This workflow searches 14 crystals of two elements for a net spin moment per atom of 1.801 μB, accepting results within 0.090 μB. Each candidate is calculated in turn with RPBE in GPAW 26.7.0. Each candidate's mean nearest-neighbour distance has already been calculated. The values are summarised in the table below.

```
candidate           mean nearest-neighbour distance (Å)
CeAl4 (I4/mmm)                                   2.7397
FeCo (CsCl type)                                 2.4919
Fe3Pt (Cu3Au type)                               2.6741
FePt (CsCl type)                                 2.6735
Ru3Mo (Fm-3m)                                    2.6863
FeSn2 (P4/mmm)                                   2.7834
GaFe3 (Fm-3m)                                    2.5339
MnAu (CsCl type)                                 2.8088
AlFe3 (Fm-3m)                                    2.5173
MnHg (CsCl type)                                 2.9058
AlFe (CsCl type)                                 2.5153
MnAl (CsCl type)                                 2.6258
MnZn (CsCl type)                                 2.6553
FeNi (CsCl type)                                 2.4988
```

The choice of candidate is guided by earlier results for crystals of two elements: in these, the mean nearest-neighbour distance and net spin moment per atom mostly move in opposite directions, so a larger mean nearest-neighbour distance points to a smaller net spin moment per atom.

The search starts with AlFe3. Its net spin moment per atom comes out at 1.565 μB.

As the value falls short of the target, a crystal with a smaller mean nearest-neighbour distance is chosen next. This is FeCo, at 2.4919 Å, and the result is 2.288 μB.

From the last two results, a linear estimate places the target at about 2.5090 Å in mean nearest-neighbour distance. Among those left, AlFe is nearest, with 2.5153 Å, and returns 0.370 μB.

Since the value is too low, FeNi is tried next because of its smaller mean nearest-neighbour distance of 2.4988 Å. Its result is 1.790 μB.

This is the crystal the search was looking for, so it ends here.